# NbAlO4 (P-4m2): finding the pressure that gives a chosen maximum zone-centre phonon frequency without LO shift

The question here is at which pressure the maximum zone-centre phonon frequency without LO shift of NbAlO4 (P-4m2) reaches 740 cm⁻¹, within 4 cm⁻¹. We answer it with PET-OMAD-S calculations in UPET 0.3.1. We were able to run the calculations at 0, 5, 10 and 20 GPa, and at no other settings.

We begin at 0 GPa, which yields 717 cm⁻¹. With the first run at the extreme setting and its value too low, there is no room to move outward. The search proceeds with 5 GPa and obtains 740 cm⁻¹. This lies within the tolerance, which completes the search.